## Setting the volume per atom of Zn3HgS4 (P3m1) by biaxial strain in the (0001) plane

We looked for the biaxial strain in the (0001) plane that brings the volume per atom of Zn3HgS4 (P3m1) to 21.654 Å³ (tolerance 0.040 Å³), calculating with PBE in VASP. Only -1.5, -0.75, 0, +0.75 and +1.5 % can be used as settings for the runs.

The first run, at +1.5 %, gives 22.203 Å³. At this stage the value is too high. Given that stretching a crystal usually gives it more volume, the next setting is 0 %, at 21.756 Å³. The result moved towards the target without reaching it. Going further, to -1.5 %, gives 21.309 Å³. Since -1.5 % and 0 % bracket the target, the next run is at -0.75 %, which gives 21.532 Å³. The target of 21.654 Å³ is bracketed by -0.75 % and 0 %, which sit next to each other among the settings. Neither result is within the tolerance. 0 % is the nearer, at 21.756 Å³, and a straight line between the two reaches the target at about -0.34 %.

The full sequence of runs is set out below in the order in which they were made.

```
strain (%),volume per atom (Å³)
1.5,22.203
0,21.756
-1.5,21.309
-0.75,21.532
```